Among 11 crystals that contain oxygen, which has an onset of strong absorption of 6.310 eV, within 0.100 eV? We calculate the onset of strong absorption for one candidate after another with HSE06 in VASP 6.6.1. The band gap of each candidate is known from earlier calculations and is listed below.

| candidate | band gap (eV) |
|---|---|
| LiO (P4_2/mnm) | 5.5 |
| Li3BiO4 (I-43m) | 2.9 |
| Ta2O5 (C2/m) | 4.7 |
| YAlO3 (cubic perovskite) | 4.4 |
| PbTiO3 (P4mm) | 3.2 |
| Mg4SeO3 (Pm-3m) | 4.7 |
| Be4SO3 (Imma) | 5.5 |
| TiSnO3 (P4mm) | 2.2 |
| BaTiO3 (P4mm) | 3.3 |
| Mg5HgO6 (P-6m2) | 1.1 |
| Ba2HfTiO6 (Fm-3m) | 4.0 |

The choice is guided by a trend seen in earlier results for crystals that contain oxygen: a larger band gap mostly comes with a higher onset of strong absorption.

A first calculation, for BaTiO3, yields an onset of strong absorption of 4.395 eV.

The result is below target, so a larger band gap is called for. LiO has 5.5 eV and comes out at 6.257 eV.

This crystal is the one sought, and the search ends.